### Determination of the biaxial strain in the (001) plane at which LiCl (rock salt) attains a target strain normal to the plane

The aim was to find the biaxial strain in the (001) plane for which the strain normal to the plane of LiCl (rock salt) equals -0.61 % to within 0.10 %. To this end, PBEsol calculations were run with VASP 6.6.1. No runs can be carried out except at -2, -1, +1 and +2 %.

At +2 %, a value of -1.24 % was obtained in the first run. A value that is too low has been obtained up to this point. Since a crystal that is stretched in a plane usually gets thinner across it, the setting +1 % is selected next, and the result is -0.63 %. The tolerance is met, and the search is concluded with two runs in total.